Question: at what thickness of a film with (110) faces does the mean nearest-neighbour distance of Mg4ZnO5 (I4/m) reach 2.018 Å, within 0.003 Å? I answered this with PBEsol calculations in VASP 6.6.1. The setting can only take the values 4.7, 9.4, 14.2 and 18.9 Å.

The initial calculation at 4.7 Å gives 1.999 Å. Result of the first run is too low, and it was taken at the outermost setting. The search therefore continues on the only side left, with 14.2 Å, giving 2.042 Å.

Since 4.7 Å and 14.2 Å bracket the target, I ran 9.4 Å in between. Result: 2.016 Å. This is on target: 2.016 Å at 9.4 Å. Total: three runs.